# Matching the band gap to a target across crystals that contain scandium

Task: among 10 crystals that contain scandium, find one with a band gap of 1.7 eV ± 0.1 eV. Each candidate is calculated separately with PBE in the unnamed plane-wave code.

For every candidate, the formation energy is already available from previous calculations and is listed below.

| candidate | structure | formation energy (eV/atom) |
|---|---|---|
| Sc2TiAlO6 | P4/mmm | −2.755 |
| Sc3HfN4 | Pm-3m | −1.914 |
| LaScAlBiO6 | R3 | −2.593 |
| YSc4AlN6 | Cm | −1.638 |
| MgScBiSb | P4/nmm | −0.397 |
| ScBiO3 | R-3c | −2.263 |
| YScO3 | R-3c | −3.443 |
| Y3Mg4Sc | Im-3m | −0.076 |
| ScTaO4 | Cmc2_1 | −3.064 |
| YSc5In2N8 | R3m | −1.275 |

Earlier results for crystals that contain scandium show that those with a higher formation energy mostly have a smaller band gap. This guides the choice of candidates.

First run: YScO3, giving 3.8 eV.

The value exceeds the target, so the next candidate has a higher formation energy. Sc3HfN4, at −1.914 eV/atom, gives 0.0 eV.

A straight line through the last two results puts the target at a formation energy of about −2.598 eV/atom. Nearest among the rest is LaScAlBiO6 (−2.593 eV/atom), which gives 2.7 eV.

The linear estimate is a formation energy of about −2.342 eV/atom. Of the remaining candidates, ScBiO3 comes closest with −2.263 eV/atom, and it gives 2.0 eV.

After four runs, the search ends without a match. The results so far and the search rule place the wanted formation energy between −2.263 eV/atom and −1.914 eV/atom, but none of the untried candidates falls in that range. The closest result was that of ScBiO3, at 2.0 eV.